The aim is to find the biaxial strain in the (001) plane at which the strain normal to the plane of Ga2O3 (C2/m) reaches −1.4 %, within 0.2 %. Calculations with PBE in SIESTA 5.4.2 are used to answer this. The choice is limited to -2.4, -1.2, +1.2 and +2.4 %, because runs were possible only at these settings.

The first run, at −2.4 %, gives 1.7 %. Up to this point the value was too high. It is known that a crystal that is stretched in a plane usually gets thinner across it, so the search moved to −1.2 % and obtained 0.8 %. From a straight line through the last two runs, the target should be reached near +1.7 %. The run at +1.2 %, the nearest available setting, gives −0.7 %. A straight line through the last two runs reaches the target at about +2.3 %. The nearest available setting is +2.4 %, which gives −1.3 %. The result lies close enough to −1.4 % to count as a match, and the search stopped here.